Tuning the volume per atom of In2Ge2O7 (Fd-3m) by biaxial strain in the (110) plane

Using PBE in the unnamed plane-wave code, we looked for the biaxial strain in the (110) plane at which the volume per atom of In2Ge2O7 (Fd-3m) comes to 10.96 Å³, allowing a deviation of 0.01 Å³. The available runs are restricted to -1, -0.5, 0, +0.5 and +1 %, and intermediate settings were not computed.

The first run, at 0 %, gives 10.94 Å³.

Given that stretching a crystal usually gives it more volume, a value that is too low points toward +0.5 %, and the run there gave 11.00 Å³.

Between the neighbouring settings 0 % and +0.5 % the result crosses the target of 10.96 Å³, but neither lies within the tolerance, so no available setting fits. Of the two, 0 % comes closest with 10.94 Å³, and a linear estimate puts the target at about +0.17 %.